Dependence of the density of Co4Si3Ge (R3) on biaxial strain in the (0001) plane

This section determines the biaxial strain in the (0001) plane at which the density of Co4Si3Ge (R3) reaches 7.474 g/cm³, within 0.009 g/cm³, using r2SCAN calculations in GPAW. Calculations are available only at the settings -1, -0.5, 0, +0.5 and +1 %.

The first run, at 0 %, gives 7.434 g/cm³. It is known that stretching a crystal usually lowers its density. As the result so far is too low, the search moves to −0.5 %, where the value is 7.479 g/cm³. This value lies within the tolerance of the target, so the search stops here. An interpolation between the runs gives about −0.444 % for a value of precisely 7.474 g/cm³.